# Finding the right mean nearest-neighbour distance among crystals of space group R3

Goal: find which of 12 crystals of space group R3 has a mean nearest-neighbour distance of 2.60 Å, within 0.03 Å. We calculate the mean nearest-neighbour distance one candidate at a time with MACE-MPA-0 in MACE. For guidance, the mean atomic mass of each candidate, already known:

```json
[
  {"candidate": "Zn2SiSnO6", "mean atomic mass (u)": 37.35},
  {"candidate": "Zn4Si2GeSnO12", "mean atomic mass (u)": 35.05},
  {"candidate": "Zr4Te3SO4", "mean atomic mass (u)": 70.31},
  {"candidate": "Li4TaNb3O12", "mean atomic mass (u)": 33.97},
  {"candidate": "Co6NiPtSi8", "mean atomic mass (u)": 52.00},
  {"candidate": "Co8Si7Ge", "mean atomic mass (u)": 46.29},
  {"candidate": "ZrSi5Ge2C4", "mean atomic mass (u)": 35.41},
  {"candidate": "YAl4In3O12", "mean atomic mass (u)": 36.66},
  {"candidate": "Zr3GaMo3Sn", "mean atomic mass (u)": 93.74},
  {"candidate": "Pt3RuSi3Ge", "mean atomic mass (u)": 105.40},
  {"candidate": "LaRu2SbO6", "mean atomic mass (u)": 55.88},
  {"candidate": "Os4Si3Ge", "mean atomic mass (u)": 114.73}
]
```

Among crystals of space group R3, a higher mean atomic mass mostly goes with a larger mean nearest-neighbour distance in earlier results. We use that to guide the choice.

ZrSi5Ge2C4 goes first and gives 2.00 Å. Below target. Next is Zr3GaMo3Sn, with a higher mean atomic mass (93.74 u). Result: 2.67 Å. Too high, so we chose Zr4Te3SO4, with a lower mean atomic mass of 70.31 u. It gives 2.34 Å. Search closed after three runs without a hit. Going by the results so far and the rule we used to steer the search, the crystal we want should have a mean atomic mass between 70.31 u and 93.74 u, but none of the remaining candidates falls in that window. The closest was Zr3GaMo3Sn, at 2.67 Å.